## Candidate crystals of space group Imm2 for a prescribed transverse speed of sound

The search covers 11 crystals of space group Imm2. The target is a transverse speed of sound of 3.093 km/s with a tolerance of 0.060 km/s, and each candidate is calculated singly with PBEsol in the unnamed plane-wave code. The mean atomic mass of each candidate needs no new calculation. It is given in the table below.

```
candidate,mean atomic mass (u)
AlGa2Sb2As,80.8
W4Si7Ge,83.7
NaLi3Cu4O4,30.2
SiGe3Sn2,80.6
BeHg2S3,84.4
NaLi2Lu3Rh3Sb3,103.0
GeSn2Pb2,144.9
In5Sb3As2,108.9
Mg2Zn2CdO5,37.2
Ga5AsP4,54.7
Ga2In3N5,55.4
```

In crystals of space group Imm2, the transverse speed of sound and the mean atomic mass have mostly varied in opposite directions in earlier results. The search relies on this tendency when choosing candidates.

SiGe3Sn2 is calculated first. The result is 2.683 km/s. The value falls short of the target, so the search moves to a lower mean atomic mass. The next candidate, Ga5AsP4, has 54.7 u. It yields 3.399 km/s. Fitting a straight line through the last two results points to a mean atomic mass of about 65.8 u. Ga2In3N5 is the closest candidate left, at 55.4 u, and gives 3.207 km/s. The search ends without a match. The results so far and the rule that guided the search put the mean atomic mass of the wanted crystal between 55.4 u and 80.6 u. None of the untried candidates falls in that range. The closest result was that of Ga2In3N5, at 3.207 km/s.